This memo records a search among 13 crystals that contain titanium for a density of states near the Fermi level of 0.82 states/eV per atom within 0.03 states/eV per atom, calculating one candidate at a time with PBE in the unnamed plane-wave code. For each candidate, volume per atom is already available from earlier calculations:

| candidate | volume per atom (Å³) |
|---|---|
| LuYTi2O6 (P4/mmm) | 11.7 |
| TiFe2Pd (P4mm) | 13.7 |
| TiNi (R-3m) | 13.9 |
| TiCo2Mo (Heusler) | 13.5 |
| ZrTiCrN3 (I4mm) | 10.4 |
| TiAl2Ni (I4/mmm) | 14.2 |
| Ti5Nb (Cm) | 17.5 |
| Ti2SiGe (P2/m) | 15.4 |
| ZrTi2VSi4 (Pmm2) | 15.5 |
| TiRe2Mo (Heusler) | 15.2 |
| Hf2TiWC4 (C2/m) | 11.3 |
| TiW2 (C2/m) | 16.1 |
| TiVSi4 (Amm2) | 13.7 |

The choice of candidate follows a trend seen in earlier results for crystals that contain titanium. There, a larger volume per atom mostly comes with a higher density of states near the Fermi level. First run: Ti5Nb, giving 1.29 states/eV per atom. To bring the value down, a crystal with a smaller volume per atom is taken: TiAl2Ni, at 14.2 Å³. Its result is 1.04 states/eV per atom. From a straight line through the two latest results, the target corresponds to a volume per atom of about 11.3 Å³. The next candidate is Hf2TiWC4, at 11.3 Å³, with a result of 0.31 states/eV per atom. Joining the last two results by a straight line gives a volume per atom of roughly 13.3 Å³ for the target. The closest candidate left is TiCo2Mo, with 13.5 Å³. It gives 0.74 states/eV per atom. By a linear estimate from the last two results, the target lies at a volume per atom near 13.9 Å³. TiNi, at 13.9 Å³, is the closest remaining candidate and gives 1.21 states/eV per atom. The result is above the target, so the next candidate has a smaller volume per atom: TiFe2Pd, at 13.7 Å³. It gives 0.81 states/eV per atom. This crystal is the one sought. The search is complete.